Selecting from films with (11-20) faces by electron affinity

The task is to find which of 10 films with (11-20) faces has an electron affinity of 3.86 eV, within 0.03 eV. The electron affinity is calculated for one candidate at a time with rev-vdW-DF2 in VASP. Before these calculations, the structures had been relaxed with PBE. For each candidate, the band gap is already available from earlier calculations. The values are as follows.

| candidate | crystal structure | film | band gap (eV) |
|---|---|---|---|
| Ge2SnTe3(11-20) | – | 13 Å, Sn at the surface | 0.16 |
| Al4BiSbAs2(11-20) | R3m | 10.7 Å | 0.39 |
| CaCuP(11-20) | P6_3/mmc | 6.1 Å | 0.46 |
| GeTe(11-20) | – | 13 Å, Ge at the surface | 0.65 |
| TaGaC2(11-20) | R3m | 8.6 Å | 0.52 |
| CdPbSeS(11-20) | R3m | 10.6 Å | 1.56 |
| ZnTe(11-20) | wurtzite | 8.7 Å | 1.88 |
| In2CS(11-20) | R3m | 7.7 Å | 0.51 |
| AlIn2AsP2(11-20) | P3m1 | 8.3 Å | 1.28 |
| Al5As4P(11-20) | R3m | 4.0 Å | 1.99 |

The search is guided by a trend seen in earlier results for films with (11-20) faces. Those with a larger band gap mostly have a smaller electron affinity.

1. We start with GeTe(11-20), which gives 4.31 eV.
2. The target lies below this result, so the search continues with CdPbSeS(11-20), which has a larger band gap of 1.56 eV. It yields 3.84 eV.

Its result is within the tolerance, so the search stops here with this crystal as the answer.